Using PET-OMAD-S in UPET, we work through 8 crystals that contain scandium, one at a time, in search of a Young's modulus of 131.54 GPa within 10.00 GPa. Earlier calculations give the formation energy of each candidate, as the following table lists.

```
candidate          formation energy (eV/atom)
ScAl2GaIn2N6 (Cm)                       -0.86
LaSc2AlN4 (P2/m)                        -1.35
ScAlInAs3 (Imm2)                        -0.45
Sc2GeTe2Se2 (P1)                        -0.97
ScTaC2 (Fd-3m)                          -0.76
CsLuScAsC (P4mm)                        -0.38
Sc3Al2N5 (Immm)                         -1.74
YSc2AlN4 (P2/m)                         -1.69
```

Earlier results establish a rule that holds for crystals that contain scandium: as the formation energy rises, the Young's modulus mostly falls. This rule steers the search.

1. We begin with ScTaC2, which gives 401.26 GPa.
2. We continue with CsLuScAsC, whose formation energy is higher at -0.38 eV/atom, because the last result is too high. This yields 27.33 GPa.
3. From a linear estimate through the last two results, the target lies at a formation energy of about -0.49 eV/atom. The closest remaining crystal, ScAlInAs3 (-0.45 eV/atom), gives 34.99 GPa.

None of the untried candidates has a formation energy between -0.76 eV/atom and -0.45 eV/atom, the range in which the results so far and the search rule place the wanted crystal. The search therefore ends after three runs without finding it. The closest value belongs to ScAlInAs3, at 34.99 GPa.